Calculations with PBE in Quantum ESPRESSO 7.5 were used to locate the biaxial strain in the (110) plane at which the volume per atom of LaPd3Se4 (Pm-3n) came to 22.74 Å³, within 0.03 Å³. Only the settings -1.5, -0.75, 0, +0.75 and +1.5 % were available for the calculations.

At 0 %, the initial run resulted in 22.60 Å³. Because stretching a crystal usually gives it more volume and the last result was too low, the search proceeded to +1.5 %. This run gave 22.89 Å³.

Drawing a straight line through the last two points gave an estimate of about +0.72 %. The nearest available setting was +0.75 %, which gave 22.75 Å³. The target of 22.74 Å³ was thus met within the tolerance, and no further runs were made.